Which thickness of a film with (100) faces gives GaInN2 (Pmn2_1) a mean nearest-neighbour distance of 1.9570 Å, to within 0.0010 Å? We find out by calculating with PBEsol in VASP. Here the calculations cover 5, 6.7, 8.4 and 10 Å and no other settings.

At 5 Å, our first calculation gives 1.9368 Å. Starting at an end of the range, we get a value that is too low. That leaves one direction to search in. 8.4 Å comes next and gives 1.9549 Å. The value moves toward the target without reaching it. We step further to 10 Å and get 1.9574 Å. That is within the tolerance, so we stop here after three runs.